Among 15 crystals that contain barium, we search for one whose formation energy equals -1.86 eV/atom to within 0.09 eV/atom. Each candidate is calculated in turn with PBEsol in VASP 6.6.1.

Earlier calculations provide the volume per atom for all of the candidates, summarised in the table that follows.

| candidate | structure | volume per atom (Å³) |
|---|---|---|
| K3Ba2NaSn2O8 | P1 | 16.99 |
| BaSn2AsP | P4mm | 33.13 |
| BaSrAl8 | P4/nmm | 22.39 |
| Ba2Hf2N3F3 | P-4m2 | 15.23 |
| BaSrLaRuO6 | R3 | 15.00 |
| BaAg2Pb | R-3m | 28.79 |
| BaAg2GeSeS3 | Cm | 23.51 |
| Ba2BiSbO6 | R-3 | 15.67 |
| BaHg2Si2Te7 | Pc | 33.11 |
| Ba3Sr3Sn2S2 | P-4m2 | 38.42 |
| Ba2Ti3PbO9 | Cmm2 | 12.71 |
| BaSrNiAsO6 | F-43m | 11.57 |
| BaBiAsO6 | P312 | 15.44 |
| BaHg3 | Cu3Au type | 29.23 |
| Ba2VGaO6 | Fm-3m | 12.25 |

Earlier results for crystals that contain barium show that those with a larger volume per atom mostly have a higher formation energy. This trend guides the choice among the candidates.

The first candidate is BaAg2GeSeS3, and its formation energy comes out as -0.77 eV/atom.

As the value is too high, the next candidate should have a smaller volume per atom. For Ba2Ti3PbO9, with 12.71 Å³, the calculation gives -2.95 eV/atom.

From a linear estimate based on the last two results, the target should lie at a volume per atom near 18.11 Å³. The nearest remaining candidate, K3Ba2NaSn2O8 at 16.99 Å³, gives -1.84 eV/atom.

This crystal is therefore the one being looked for, and the search stops.